The question is at which biaxial strain in the (001) plane the maximum atomic spin moment of FeSb (Cmcm) reaches 1.60 μB, within 0.01 μB. I approached it with LDA calculations in CP2K. The crystal structures had been relaxed with PBEsol before these calculations. The available settings are limited to -2.4, -1.6, -0.8 and 0 %, so the answer has to be taken from among these.

At 0 %, the calculation gives 1.74 μB.

Since the starting point was an extreme setting and the result was too high, the search can only move in one direction. The next candidate is -1.6 %, and it yields 1.65 μB.

Drawing a straight line through the two most recent points puts the target near -2.49 %, so the next run is at -2.4 %, the closest setting available, and it yields 1.61 μB.

That is close enough to the target of 1.60 μB, and the search concludes after three runs.